# Band gap of LuTaO4 (P-4m2) as a function of pressure

We seek the pressure at which LuTaO4 (P-4m2) has a band gap of 1.98 eV, to within 0.01 eV. The band gap is calculated with RPBE using ABINIT. Before the calculations, each structure was relaxed using PBE. Consider only 0, 3, 6 and 9 GPa, since runs at any other setting are not possible here.

The run at 0 GPa returns 2.06 eV. The first value is too high, and it was obtained at an end of the range. Only one direction is left. Setting 3 GPa gives 2.02 eV.

Drawing a straight line through the last two results puts the target near 6.0 GPa. The closest setting available is 6 GPa. It gives 1.98 eV. This meets the target of 1.98 eV within the tolerance. The search ends after three runs.